Target: a volume per atom of 14.156 Å³ ± 0.100 Å³ for ScGe3H3O6 (R3m). Parameter varied: pressure. Method: r2SCAN, VASP. The available settings are limited to 0, 1.5, 3 and 6 GPa, and each run uses one of these.

First setting: 6 GPa. Result: 11.942 Å³. The current result is too low. It is known that pressure lowers the volume per atom, so the search moves to 3 GPa, where the value is 12.662 Å³. Not far enough yet. The next setting, 1.5 GPa, lies further in the same direction and returns 13.186 Å³. Drawing a straight line through the two latest results puts the target near -1.3 GPa, so the next run is at 0 GPa. It gives 14.089 Å³. With this result inside the tolerance, the search is concluded.